This page records a search for the share of Te replaced by Se that brings the Debye temperature of AgInTe2 (I-42d) to 171.30 K (tolerance 0.70 K), using PBEsol in VASP. I have 0, 25, 50, 75 and 100 % to choose from when setting up runs, and nothing in between.

I started at 100 %, which gives 175.81 K.

The next run uses 75 % and gives 171.09 K. I chose it because the first run, made at the extreme setting, gave a result that was too high, so only settings on one side were left.

That is within the tolerance, so the search ends here.

An interpolation between the runs puts exactly 171.30 K at about 76.1 %.